We search for the pressure at which the mean nearest-neighbour distance of GaAs (zinc blende) reaches 2.3904 Å within 0.0030 Å, using Tersoff calculations in LAMMPS. The available settings are limited to 0, 2, 4 and 6 GPa.

We start at 0 GPa and obtain 2.4477 Å.

We know that pressure usually brings the atoms closer together. As the present value is too high, the search continues with 2 GPa and obtains 2.4268 Å.

From a straight line through the two most recent runs, the target lies at roughly 5.5 GPa. At 6 GPa, the closest available setting, we find 2.3914 Å.

This lies within the tolerance of the target, and the search ends here.

The table below lists all runs described above in the order in which we performed them.

| pressure (GPa) | mean nearest-neighbour distance (Å) |
|---|---|
| 0 | 2.4477 |
| 2 | 2.4268 |
| 6 | 2.3914 |